The aim is to locate the biaxial strain in the (0001) plane for which the band gap of MoSe2 (R3m) comes to 0.702 eV within 0.005 eV, using PBE+D3(BJ) in the unnamed code. Only -1.5, -0.75, 0, +0.75 and +1.5 % are available as settings for the runs.

The first run, at 0 %, gives 0.744 eV. That is too high, and since a single run does not show which way to go, a second run was made at −1.5 %, giving 0.799 eV. The change went the wrong way, so the next run is at +0.75 %, on the other side. That yields 0.721 eV. A linear estimate from the last two results points to roughly +1.30 %. Running at +1.5 %, the nearest setting to that, gives 0.703 eV. This is close enough to the target of 0.702 eV, and the search ends after four runs.